This section finds the pressure at which Mg (hcp) has a Poisson's ratio of 0.2666, within 0.0006. The runs use PET-OMAD-S in UPET. Runs are available only at 0, 0.5, 1 and 2 GPa.

The first run, at 1 GPa, gives 0.2713. This lies above the target. To find the direction, a second run is made at 0.5 GPa. The result is 0.2692. A straight line through the last two runs reaches the target at about -0.12 GPa. The nearest setting available is 0 GPa. It gives 0.2663. That is within the tolerance, so no further run is needed.